Which of 13 crystals of space group P4mm has a Fermi velocity of 2.71 ×10⁵ m/s, within 0.06 ×10⁵ m/s? To find out, the Fermi velocity is calculated with LDA in Quantum ESPRESSO for one candidate at a time. Relaxation of the crystal structures had been carried out with PBEsol before the present calculations.

For every candidate the mean atomic mass is known in advance. The values are given below.

```
candidate	mean atomic mass (u)
Ta2CuRu	132
ScZrMnCo	63
AlCoCu2	53
CoCu2Mo	70
ScNbMnCo	63
MnFeNiPt	91
CdCoIrSi	98
Ti2CuRu	65
Nb2CuRu	88
TiAlCoNi	48
ScMnCoMo	64
TiCoCu2	58
ScVMnCo	52
```

For crystals of space group P4mm, earlier results link a higher mean atomic mass to a higher Fermi velocity in most cases. The choice of the next candidate follows this rule.

1. The first candidate is ScNbMnCo, whose Fermi velocity comes out at 2.87 ×10⁵ m/s.
2. Since the value exceeds the target, the search moves to TiCoCu2, whose mean atomic mass of 58 u is lower. Its result is 2.68 ×10⁵ m/s.

Here the target of 2.71 ×10⁵ m/s is met, and the crystal in question has been found after two runs.